The question was at which biaxial strain in the (001) plane the volume per atom of WMo3Te2Se3S3 (Pm) would be 21.0 Å³, with a tolerance of 0.1 Å³. It was answered by runs with PBE+D3(BJ) in VASP. The runs were restricted to the following settings: 0, +1.5, +3 and +4.5 %.

The search began at 0 %, where the calculation gave 20.0 Å³. The value so far was too low. Since stretching a crystal usually gives it more volume, the next run used +3 %, which gave 20.9 Å³. The result lay within the tolerance around the target of 21.0 Å³, so no further run was made.